Finding a target minimum direct gap in crystals of space group Cmcm that contain sulfur

Goal: among 10 crystals of space group Cmcm that contain sulfur, find one whose minimum direct gap is 0.434 eV within 0.040 eV. Calculations use PBE in VASP, one crystal at a time. Here is the formation energy of each candidate, taken from earlier calculations.

| candidate | formation energy (eV/atom) |
|---|---|
| SrLuCuS3 | -1.6613 |
| KZrAuS3 | -1.1073 |
| SrCuBiS3 | -0.8972 |
| KZrAgS3 | -1.1471 |
| CuBiSCl2 | -0.5928 |
| KZrCuS3 | -1.2843 |
| KLiZrS3 | -1.4995 |
| SrScCuS3 | -1.6145 |
| Zn3Se2S | -0.5188 |
| MgSO4 | -1.9583 |

For crystals of space group Cmcm that contain sulfur, those with a higher formation energy mostly have a smaller minimum direct gap. We use this to choose the next candidate. The search begins with SrCuBiS3. The result is 1.547 eV. Above target. Zn3Se2S has a higher formation energy, -0.5188 eV/atom, and gives 0.461 eV. This crystal fits, and the search is done after two runs.